We have 10 crystals that contain nickel and want the one with a density of 5.20 g/cm³, allowing 0.30 g/cm³. The density is calculated with PBEsol in GPAW 26.7.0 for one candidate at a time. We already know the mean atomic mass of all candidates. They are listed below.

```
candidate,mean atomic mass (u)
Ti2NiPtSi2 (P2_1/m),68
NiCuSn2 (Pmma),90
TiCoNiIr (Pmmm),89
CoNiSi4 (C2/m),38
Na2AlNiF7 (Imma),24
NiBi (rock salt),134
BaNi2Bi2O8 (R-3),62
CoNi2 (CdI2 type),59
AlNiCuRu (P4mm),63
TaNiGe2 (I4/mmm),96
```

Earlier results tell us something useful here: among crystals that contain nickel, the density is mostly higher when the mean atomic mass is higher. The choice of candidates follows this trend.

We start with CoNi2. Its density is 9.34 g/cm³.

Too high. Next is Na2AlNiF7, whose mean atomic mass is lower, at 24 u. Its result is 3.38 g/cm³.

A linear estimate gives a mean atomic mass of about 35 u for the target. The nearest remaining candidate is CoNiSi4 (38 u), which gives 5.00 g/cm³.

At 5.00 g/cm³, the result for CoNiSi4 meets the target of 5.20 g/cm³. In total, three runs were made.